## Matching a target band gap within crystals that contain hafnium

Using HSEsol in VASP, we compute the band gap of 11 crystals that contain hafnium one by one until a candidate reaches 1.05 eV within 0.05 eV. All calculations use structures that we first relax with r2SCAN+D3(BJ).

The table below lists the mean atomic mass, which we know in advance for all candidates.

```
candidate            mean atomic mass (u)
HfPtSe4 (P2/m)                        115
HfPtTe4 (P2/m)                        147
ZrHf2TiBr4N4 (Fmm2)                    73
Hf2TiSe3S3 (Cm)                        82
ZrHfSe3S (C2/m)                        90
ZrHf2S6 (P-31m)                        71
HfTiSe4 (P2/m)                         90
ZrHfTi2S8 (P2/m)                       52
HfSe2 (CdI2 type)                     112
HfSnS4 (P2/m)                          71
ZrHf2TiSe6S2 (Cm)                      86
```

The choice of candidates follows a trend seen in earlier results for crystals that contain hafnium. In these, a higher mean atomic mass usually comes with a smaller band gap.

The search begins with HfPtTe4, which yields 0.00 eV. This is too low, so we turn to a crystal with a lower mean atomic mass: HfSe2, with a mean atomic mass of 112 u, gives 1.07 eV. This crystal is therefore the one we look for, and the search ends.